**A crystal with a chosen formation energy among crystals that contain strontium**

The task is to find which of 14 crystals that contain strontium has a formation energy of -2.260 eV/atom, to within 0.100 eV/atom. We work through the candidates one by one. The calculations use PBE in VASP. For each candidate, the mean nearest-neighbour distance is already known from earlier calculations. The table shows these values.

```
candidate              structure  mean nearest-neighbour distance (Å)
Sr2HfSnO6                   C2/m                               2.1714
SrPbO3                      Imma                               2.2654
SrCaHfRuO6                 F-43m                               2.1570
SrCu2Sb2                   P-4m2                               2.7717
Sr2Pb2Bi3Cl3                  Cm                               3.0520
Sr4Hf4Pb4BiAs                 P1                               2.9375
Sr3HfSn2O9                P4/mmm                               2.2255
SrBi                        Cmcm                               3.4577
Sr2TaBiO6                 P4/mmm                               2.2479
SrZnGa2Pd                  I-4m2                               2.7428
SrSc2PbO6                    R32                               2.1119
Sr4Zr3TiO12                Im-3m                               2.2081
SrTaO3          cubic perovskite                               2.2012
NaSrLaTi4PbO12             P-42m                               2.0956
```

I used a trend from earlier results for crystals that contain strontium. In these, a larger mean nearest-neighbour distance mostly comes with a higher formation energy.

1. The first candidate is SrSc2PbO6. Its formation energy comes out as -2.536 eV/atom.
2. Since the result is too low, we look for a larger mean nearest-neighbour distance. Sr3HfSn2O9 has 2.2255 Å. Its result is -2.582 eV/atom.
3. Sr3HfSn2O9 did not behave as expected. Its result is further from the target. This shows that mean nearest-neighbour distance is not the only factor. We keep searching. Since the result is too low, we look for a larger mean nearest-neighbour distance. SrPbO3 has 2.2654 Å. Its result is -1.720 eV/atom.
4. The result is above the target. The next candidate should have a smaller mean nearest-neighbour distance. We choose Sr2TaBiO6, at 2.2479 Å. It gives -2.311 eV/atom.

This is within the tolerance. So this crystal is the one, found after four runs.